The pressure at which HfW3Mo2N6 (P-3m1) attains a given density

The question is at which pressure the density of HfW3Mo2N6 (P-3m1) reaches 14.51 g/cm³, within 0.03 g/cm³. Calculations with LDA in SIESTA provide the answer. Only the settings 0, 4, 8 and 16 GPa can be examined, as the runs are restricted to these values.

The first calculation, at 4 GPa, gives 14.10 g/cm³. Because pressure raises the density, a result that is too low points to the side of the range where 8 GPa lies, and the run at that setting gave 14.23 g/cm³.

According to a linear estimate from the last two runs, the target lies near 16.6 GPa. At 16 GPa, the nearest setting available, the calculation yields 14.49 g/cm³. This lies within the tolerance, and the search ended there.